**Strain along [0001] under uniaxial stress as a means of fixing the mean nearest-neighbour distance of HfTi2CN2 (P3m1)**

Target: a mean nearest-neighbour distance of 2.176 Å ± 0.001 Å for HfTi2CN2 (P3m1). Parameter varied: strain along [0001] under uniaxial stress. Method: PBE, VASP. The protocol allows calculations at 0, +1, +2 and +3 % and at no intermediate or further settings.

At +1 % the first result is 2.178 Å. At this stage the result is too high, and stretching a crystal usually moves its atoms apart. Setting 0 % is therefore run next. It gives 2.175 Å. That lies within the tolerance, and no further runs are needed. An interpolation between runs places the exact value of 2.176 Å at about +0.33 %.